At which pressure does the band gap of CaTi2PbSO5 (Amm2) come to 1.55 eV, within 0.01 eV? I settle this with PBE calculations in the unnamed plane-wave code. The set of settings I can compute is fixed to 0, 2.5, 5 and 10 GPa, and no other setting can be checked.

Run 1 is at 5 GPa. It gives 1.68 eV.

Too high so far. Since a single point does not tell me the direction, I run at 10 GPa as well and obtain 1.55 eV.

That meets the target of 1.55 eV within the tolerance, and the search ends after two runs.